## Finding the pressure that gives MoSnS4 (Imma) a desired lattice parameter c

Suppose we need the lattice parameter c of MoSnS4 (Imma) to be 10.68 Å, within 0.01 Å. Calculations with SevenNet-0 in SevenNet 0.13.0 tell us which pressure achieves this. Calculations are available only at the following settings: 0, 0.5, 1 and 1.5 GPa.

Starting at 0 GPa, the result is 10.75 Å. With the result too high, we can rely on a simple physical fact: pressure usually shortens the lattice parameters. The setting that this suggests next is 1 GPa, and it gives 10.60 Å. From a linear estimate based on the last two runs, the target should be reached near 0.47 GPa. The closest setting we can use is 0.5 GPa, and it yields 10.68 Å. This is close enough to 10.68 Å to end the search, which took three runs in total.